**Finding the biaxial strain in the (001) plane at which Ga2FeTe4 (P-42m) reaches a set volume per atom**

This search varies the biaxial strain in the (001) plane for Ga2FeTe4 (P-42m). The target volume per atom is 29.659 Å³, within 0.040 Å³. Each run is a calculation with PBEsol in VASP. The available settings are 0, +1, +2 and +3 %. No other setting can be run.

Run 1 is at 0 %. It gives 29.120 Å³. The value is too low. We know that stretching a crystal usually gives it more volume. So we move to +1 %. The result is 29.390 Å³. From the last two runs, a straight line puts the target at about +2.0 %. At +2 %, the closest setting, the run gives 29.653 Å³. The target 29.659 Å³ is met within the tolerance. The search ends here.